### Target band gap of In2Ge2O7 (C2/m): determination of the pressure

The pressure is sought at which In2Ge2O7 (C2/m) has a band gap of 2.300 eV within 0.030 eV. Each run is an LDA calculation in SIESTA 5.4.2. The crystal structures were relaxed beforehand with PBEsol. The accessible settings are limited to 0, 5, 10 and 15 GPa.

The search begins at 0 GPa, giving 1.853 eV. With the first run at an extreme setting giving too low a value, the search can continue on one side only. It continues with 5 GPa, which gives 2.135 eV. By a straight line through the last two results, the target lies at about 7.9 GPa. Run at the nearest setting, 10 GPa: 2.296 eV. The result is within the tolerance, so the search stops here, after three runs.